**Determination of the biaxial strain in the (0001) plane at which MoTe2 (P6_3/mmc) attains a target volume per atom**

The question addressed was at which biaxial strain in the (0001) plane the volume per atom of MoTe2 (P6_3/mmc) attains 25.319 Å³, within 0.060 Å³. It was answered by rev-vdW-DF2 calculations performed with VASP. No runs can be carried out except at -1.5, -0.75, 0, +0.75 and +1.5 %.

The starting point was +0.75 %, for which 25.639 Å³ was found. So far the result is too high. It is known that stretching a crystal usually gives it more volume. Accordingly, 0 % is chosen as the next setting, and 25.354 Å³ is obtained. This lies within the tolerance, and the search is ended.